**The ionisation energy of Ga4InAs5 (I-4) as a function of thickness of a film with (100) faces**

Calculations with HSE06, run in VASP 6.6.1, are used to locate the thickness of a film with (100) faces at which the ionisation energy of Ga4InAs5 (I-4) comes to 5.320 eV, with a tolerance of 0.010 eV. Geometries were taken from an earlier relaxation with PBEsol. Calculations are available at 4.6, 9.1, 13.7 and 18.2 Å and at no other settings.

The search opens with a run at 13.7 Å, which gives 5.287 eV. The value falls short of the target, but one run alone does not reveal which way the setting should change. A second run at 9.1 Å gives 5.282 eV. That step moved the value away from the target. The search therefore turns to the other side, to 18.2 Å, which gives 5.313 eV. This lies within the tolerance of the target, and the search ends after three runs.

Each of the runs discussed so far appears in the table that follows, arranged in order of execution.

| thickness (Å) | ionisation energy (eV) |
|---|---|
| 13.7 | 5.287 |
| 9.1 | 5.282 |
| 18.2 | 5.313 |